Search among 13 crystals of space group P-3m1 that contain iridium for a bulk modulus of 219.4 GPa (tolerance 8.0 GPa). Each candidate run separately, MACE-MPA-0 in MACE.

Known values of formation energy from previous calculations, per candidate:

```
candidate	formation energy (eV/atom)
CuIr	0.07
CoIr2Si6	-0.48
Co2IrSi6	-0.48
Rb4AuIrC4	0.03
Al3Co2Ir	-0.72
Al3RhIr2	-1.01
NiCu3Ir2	0.07
Ir2RuSi6	-0.44
AlIr2Si2	-0.63
Al3CoIr2	-0.83
Rb4CuIrC4	0.10
TiAl3Ir2	-0.49
Al3Rh2Ir	-1.06
```

Earlier results for crystals of space group P-3m1 that contain iridium show that a higher formation energy mostly goes with a lower bulk modulus. This guides the choice of candidates here. Start with AlIr2Si2: 207.2 GPa. This is too low, so the next candidate has a lower formation energy: Al3Co2Ir, with −0.72 eV/atom. It gives 205.1 GPa. Away from the target with Al3Co2Ir, contrary to what formation energy suggested. Continuing the search. To bring the result up, Al3CoIr2 is calculated next, with a lower formation energy of −0.83 eV/atom. It gives 227.2 GPa. This crystal fits. No further candidates checked.